Using r2SCAN in VASP, we look for the share of Sn replaced by Pd at which AuSn (NiAs type) has a distance to the site's neighbours of 2.881 Å, give or take 0.005 Å. Calculations are available only at the following settings: 0, 6.25, 12.5 and 25 %.

We start at 6.25 % and obtain 2.819 Å.
The value is too low. With only one run we cannot tell the direction, so we try 12.5 % next and get 2.808 Å.
That moved us away from the target. We turn around and try 0 %, which gives 2.880 Å.
The value of 2.880 Å at 0 % lies within the tolerance, so we stop here. It took three runs to reach 2.881 Å.